The search looks among 9 crystals that contain magnesium for one with a longitudinal speed of sound of 4.231 km/s ± 0.090 km/s. Candidates are calculated one by one with RPBE in SIESTA 5.4.2. Already available is the mean atomic mass of every candidate, as shown below.

| candidate | structure | mean atomic mass (u) |
|---|---|---|
| MgZnCd2O4 | Pm | 47.31 |
| MgTe | wurtzite | 75.95 |
| MgTe | zinc blende | 75.95 |
| MgHgTeSe | R3m | 107.87 |
| Mg2SeS | P-4m2 | 39.91 |
| MgPb3 | P-6m2 | 161.48 |
| MgCd3 | P-6m2 | 90.38 |
| Mg2TeS | R3m | 52.07 |
| Mg2Zn3Cd2Se7 | R3m | 73.03 |

Among crystals that contain magnesium, a higher mean atomic mass has mostly gone with a lower longitudinal speed of sound in earlier results, and the search uses this as a guide.

The search begins with MgTe (wurtzite), which gives 3.708 km/s.

Too low. Next is MgZnCd2O4, whose mean atomic mass is lower at 47.31 u. Result: 5.177 km/s.

A linear estimate from the last two results points to a mean atomic mass near 65.75 u. The closest remaining candidate is Mg2Zn3Cd2Se7, at 73.03 u, with 4.075 km/s.

That is too low, so a crystal with a lower mean atomic mass comes next: Mg2TeS, with a mean atomic mass of 52.07 u. It gives 4.434 km/s.

After four runs, the search ends without a match. The results and the guiding rule place the required mean atomic mass between 52.07 u and 73.03 u, but no untried candidate falls in that interval. The nearest value came from Mg2Zn3Cd2Se7, with 4.075 km/s.